Using VASP with r2SCAN, I searched for the biaxial strain in the (001) plane at which the volume per atom of Cu2ZnSnSe4 (I-42m) comes to 22.90 Å³, within 0.03 Å³. The settings we could run are -1.2, 0, +1.2 and +2.4 %. Nothing in between was computed.

Starting point 0 %, result 23.11 Å³. Stretching a crystal usually gives it more volume. Given that the value is too high, -1.2 % is the sensible next setting, and it gives 22.90 Å³. That is within the tolerance, so the search stops here.